This record covers a search among 13 crystals of two elements for a longitudinal speed of sound of 4.735 km/s within 0.200 km/s. The longitudinal speed of sound of each candidate was calculated individually, using r2SCAN in VASP 6.6.1. Previously calculated volumes per atom of the candidates are listed below.

| candidate | volume per atom (Å³) |
|---|---|
| LaP (rock salt) | 27.9 |
| TiIn (P4/mmm) | 19.0 |
| AuPt (R-3m) | 16.3 |
| AuPt (P4/mmm) | 16.4 |
| LaTe (CsCl type) | 30.7 |
| GaF3 (R-3c) | 11.5 |
| MoC (rock salt) | 10.4 |
| Ta3Sb (Pm-3n) | 18.4 |
| EuB6 (Pm-3m) | 10.2 |
| Pt3Sn (Cu3Au type) | 16.4 |
| Ni3Sb (Cu3Au type) | 12.6 |
| InPd (CsCl type) | 17.5 |
| AlPt3 (Cu3Au type) | 14.7 |

The choice was guided by earlier results for crystals of two elements, among which a larger volume per atom mostly went with a lower longitudinal speed of sound.

The search started with InPd, which gave 4.117 km/s. Since the value fell short of the target, AlPt3 was chosen for its smaller volume per atom of 14.7 Å³. The result was 4.731 km/s. This crystal matched the requirement, and the search ended after two runs.